### Which of the crystals of space group Cm has the effective hole mass we want

Here we have 12 crystals of space group Cm, and we want the one whose effective hole mass is 0.8 mₑ, give or take 0.1 mₑ. The effective hole mass of each candidate gets calculated with r2SCAN in VASP, one after the other. Earlier calculations have the band gap for all the candidates, listed below.

```
candidate     band gap (eV)
MgTiO3                 2.96
Ga3AsP2                1.45
GaIn4BP6               0.73
Ga5InAs5P              0.87
Sc2AlInO6              4.16
Al3GaPN3               0.75
Mg3Zn4Cd2Se9           1.88
Sc2Al3InN6             2.20
YAl4InN6               2.82
Ge2PbTe2Se             0.59
Zn4Cd2Se3S3            1.58
Ge2Bi2Se5              0.48
```

Earlier results for crystals of space group Cm show that those with a larger band gap mostly have a larger effective hole mass, so we use that to choose. Our first calculation is for Ga5InAs5P, which comes to 0.1 mₑ. Below the target. Next is Mg3Zn4Cd2Se9, whose band gap is larger at 1.88 eV, giving 0.4 mₑ. Drawing a straight line through these two points, the target falls near a band gap of 3.23 eV. Closest among the remaining crystals is MgTiO3 (2.96 eV), which gives 1.7 mₑ. If the change between the last two results were linear, the target would sit at a band gap of about 2.21 eV. Among those left, Sc2Al3InN6 is closest at 2.20 eV. It gives 0.8 mₑ. This is the crystal that meets 0.8 mₑ, and we stop.